**Finding the pressure that gives Pd (fcc) a chosen product of resistivity and mean free path**

The aim is a product of resistivity and mean free path of 4.036 ×10⁻¹⁶ Ω m² for Pd (fcc), within 0.007 ×10⁻¹⁶ Ω m², and the setting to vary is the pressure. Each run is a PBEsol calculation in ABINIT. I can only run the calculation at 0, 2.5, 5 and 7.5 GPa, so I will restrict the search to these settings.

At 0 GPa I obtain 4.085 ×10⁻¹⁶ Ω m². My first run used a setting at one end of the range, and the value came out too high. That leaves settings on one side only, so I try 5 GPa next, which gives 3.986 ×10⁻¹⁶ Ω m². Drawing a straight line through the last two results, I expect the target near 2.5 GPa. I take the closest available setting, 2.5 GPa, and get 4.039 ×10⁻¹⁶ Ω m². This is near enough to 4.036 ×10⁻¹⁶ Ω m², and the search is finished.